This section seeks the share of Zn replaced by Mg for which Zn5Cd3Se3S5 (Cm) attains a formation energy of -1.0069 eV/atom, allowing a deviation of 0.0200 eV/atom. The formation energy is calculated with PBE using VASP. Runs were possible at 0, 20, 60, 80 and 100 % only, and the discussion below is confined to these settings.

At 20 %, the initial calculation yields a value of -0.7597 eV/atom. The value lies above the target. To establish the direction of the dependence, the calculation is repeated at 60 %, where the result is -0.9164 eV/atom. A linear estimate based on the last two runs places the target near 83 %. The closest setting that can be used is 80 %, and there the result is -1.0033 eV/atom. This is sufficiently close to the target value of -1.0069 eV/atom, and the search ends here.